The question is at which strain along [110] under uniaxial stress the effective electron mass of N (Pa-3) reaches 1.728 mₑ, within 0.004 mₑ. I approached it with rev-vdW-DF2 calculations in VASP. Calculations can only be run at the following settings: -3.6, -2.4, -1.2 and 0 %.

At 0 %, the calculation gives 1.788 mₑ. Since the starting point was an extreme setting and the result was too high, the search can only move in one direction. The next candidate is −1.2 %, and it yields 1.756 mₑ. A straight line through the last two runs reaches the target at about −2.2 %. The nearest available setting is −2.4 %, which gave 1.727 mₑ. With the result inside the tolerance, the search stops at this point.